### Finding the share of Pd replaced by Pt that gives Pd2SiGe (Pmn2_1) its target lattice parameter c

The question for Pd2SiGe (Pmn2_1) is at which share of Pd replaced by Pt its lattice parameter c reaches 6.0084 Å, within 0.0070 Å. We answer it with PBEsol calculations in GPAW 26.7.0. The choice is restricted to the settings we can actually run, which are 0, 25, 50, 75 and 100 %.

The first run, at 0 %, gives 6.1554 Å. Too high at the very first setting, which was already at the edge of the range. So the search can only continue on one side, and 25 % is the next stop. It returns 6.0962 Å. That moved toward the target but fell short, so we push on to 50 % and get 6.0579 Å. The straight line through the two most recent runs hits the target around 82 %. At 75 %, the nearest available setting, we get 6.0336 Å. Right direction, not enough distance. The next run is further on, at 100 %, and gives 6.0110 Å. That is inside the tolerance, so the search stops here after five runs.